**Picking out a crystal with the right elastic constant C12 from crystals of space group P-62m**

Our goal is a crystal with an elastic constant C12 of 170 GPa, within 4 GPa, chosen from 11 crystals of space group P-62m. The calculations use PET-OMat-S in UPET 0.3.1, and we run them for one candidate at a time. Here are the candidates together with their mean nearest-neighbour distances, taken from earlier calculations.

```
candidate    mean nearest-neighbour distance (Å)
TiAgGe                                     2.637
Sc3Al3Ga2Ir                                2.675
Ni6Si2C                                    2.194
Ti3Co3SiGe2                                2.446
Sc3Al3Ga2Pt                                2.682
TiNbSi                                     2.592
ZrHfAl2Au2                                 2.698
Ta4Nb2C3N3                                 2.250
Co3W3SiGe2                                 2.399
TaMnSi                                     2.461
Zr12MnNiTe4                                2.817
```

Earlier calculations on crystals of space group P-62m show a trend that guides our choice: crystals of this kind with a larger mean nearest-neighbour distance mostly have a lower elastic constant C12.

We begin the search with TiNbSi. The result is 97 GPa. Too low, so next comes Ta4Nb2C3N3 with a smaller mean nearest-neighbour distance of 2.250 Å, giving 172 GPa. This matches the target of 170 GPa, so this crystal is the one we were looking for. The search took two runs.